Searching films that contain iodine for a wanted electron affinity

Which of these 13 films that contain iodine has an electron affinity of 3.418 eV, within 0.100 eV? The electron affinity is calculated with r2SCAN in GPAW 26.7.0, one candidate at a time.

The table below lists the band gap of each candidate, as found in earlier calculations.

| candidate | crystal structure | film | band gap (eV) |
|---|---|---|---|
| CsICl2(10-10) | R-3m | 3.6 Å | 3.22 |
| Cd2P3I(001) | C2/c | 3.7 Å | 1.49 |
| CsRb2I3(001) | – | 12 Å, Rb at the surface | 4.33 |
| CsI(001) | rock salt | 11.7 Å | 4.54 |
| Rb2ICl(110) | P4/mmm | 14.6 Å | 4.21 |
| BiSeI(010) | Pnma | 6.3 Å | 1.65 |
| Cs2ZrI6(111) | Fm-3m | 13.3 Å | 2.22 |
| NaI(001) | rock salt | 12.8 Å | 4.54 |
| Cd2PI(11-20) | P3m1 | 6.5 Å | 1.79 |
| Ca2PI(11-20) | R-3m | 4.3 Å | 1.98 |
| RbAuI3(100) | C2/m | 17.6 Å | 0.78 |
| Ca3H2I4(100) | I4/mmm | 4.5 Å | 3.17 |
| Au4IN(100) | I-4m2 | 3.6 Å | 0.17 |

Among films that contain iodine, a larger band gap has mostly gone with a smaller electron affinity in earlier results, and the search uses that as a guide. Starting with Cs2ZrI6(111), we get 3.683 eV. The result is above the target, so the next candidate should have a larger band gap. Ca3H2I4(100), with 3.17 eV, comes out at 3.350 eV. So this is the crystal we were looking for.